At which strain along [001] under uniaxial stress does the minimum optical phonon frequency of HfO2 (P4_2/nmc) come to 79 cm⁻¹, within 1 cm⁻¹? We determine this with PBEsol in Quantum ESPRESSO 7.5. The available settings are -2, -1, 0, +1 and +2 %, and no others.

At 0 %, the first run yields 101 cm⁻¹. The value is too high. With only one run we cannot tell the direction, so we try +2 % as well and obtain 79 cm⁻¹. This is close enough to the target of 79 cm⁻¹, which ends the search after two runs.